Out of 12 films that contain calcium, which one has a band gap of 3.934 eV, to within 0.100 eV? I calculated the candidates one by one with PBEsol in VASP 6.6.1.

Earlier calculations give the mean nearest-neighbour distance for every candidate, listed below.

| candidate | crystal structure | film | mean nearest-neighbour distance (Å) |
|---|---|---|---|
| Ca2ZnAg(010) | Amm2 | 6.1 Å | 2.8582 |
| CaCd2Sb2(10-11) | – | 7 Å, Ca at the surface | 2.9241 |
| CaMoO4(001) | I4_1/a | 5.7 Å | 1.8601 |
| Ca2P(10-11) | R-3m | 10.6 Å | 2.7540 |
| CaMgO4(001) | P2_1/c | 10.3 Å | 1.7251 |
| CaLi2SiO4(100) | I-42m | 12.6 Å | 1.7969 |
| SrCa4S5(11-20) | R-3m | 6.1 Å | 2.7846 |
| CaNiAgP2(100) | I-4m2 | 4.0 Å | 2.4091 |
| Ca2SbCl(11-20) | P3m1 | 6.9 Å | 2.7984 |
| CaTiO3(001) | Pnma | 8.0 Å | 1.9605 |
| CaLa2ScCd4(110) | – | 11 Å, Sc at the surface | 3.1285 |
| CaSn(010) | Cmcm | 22.9 Å | 3.0746 |

For films that contain calcium, earlier results show that those with a larger mean nearest-neighbour distance mostly have a smaller band gap. That helps decide which candidate to try next. First up is Ca2SbCl(11-20), and its band gap is 1.010 eV. This is too low. Going to a smaller mean nearest-neighbour distance leads to CaLi2SiO4(100), at 1.7969 Å, which gives 3.938 eV. That is within tolerance, so this crystal is the answer to the search.